Which of the crystals that contain cadmium has the wanted maximum zone-centre phonon frequency without LO shift

This search goes through 13 crystals that contain cadmium to find one whose maximum zone-centre phonon frequency without LO shift is 495 cm⁻¹, within 20 cm⁻¹. Candidates are run one at a time with MACE-MPA-0 in MACE. The table below lists the bulk modulus of every candidate, as known from earlier calculations.

```
candidate,structure,bulk modulus (GPa)
Sc2AlGaCd2O8,Pm,143.65
In4CdAs4Se,R3m,49.89
Zn5CdSe3S3,P3m1,58.22
In4CdAs4Te,R3m,48.31
Zn2CdTe3,Imm2,41.66
CdHg4S5,I-4m2,48.93
ZnCd2CuO4,P3m1,104.92
GaCdS2Cl,P2/m,43.00
CdCu7O8,P3m1,120.13
MgCd3Se2S2,P3m1,45.91
Mg6ZnCdO8,C2/m,146.88
Mg2ZnCdO4,R-3m,145.88
CdGeN2,R3m,115.80
```

To choose the next candidate, the workflow relies on earlier results for crystals that contain cadmium: in these, a higher bulk modulus mostly comes with a higher maximum zone-centre phonon frequency without LO shift.

The search begins with CdHg4S5, whose maximum zone-centre phonon frequency without LO shift is 251 cm⁻¹.

Since the value is too low, we pick ZnCd2CuO4, whose bulk modulus is higher at 104.92 GPa. The calculation gives 494 cm⁻¹.

Since this matches 495 cm⁻¹ within the tolerance, the search ends with this crystal.